For OsO2 (rutile), the density should come to 12.06 g/cm³, within 0.04 g/cm³. Calculations with PBEsol in VASP 6.6.1 determine the biaxial strain in the (110) plane needed. Calculations are available only at the following settings: -4.5, -3, -1.5 and 0 %.

We start at 0 % and obtain 11.56 g/cm³. So far the result is too low. It is known that stretching a crystal usually lowers its density. The search therefore continues with -1.5 % and obtains 11.82 g/cm³. Drawing a straight line through the last two results puts the target near -2.9 %. At the nearest setting, -3 %, the result is 12.09 g/cm³. The result is close enough to the target of 12.06 g/cm³, and the search stops here.

The table below lists every run described above, in the order in which it was made.

```
strain (%)  density (g/cm³)
0                     11.56
-1.5                  11.82
-3                    12.09
```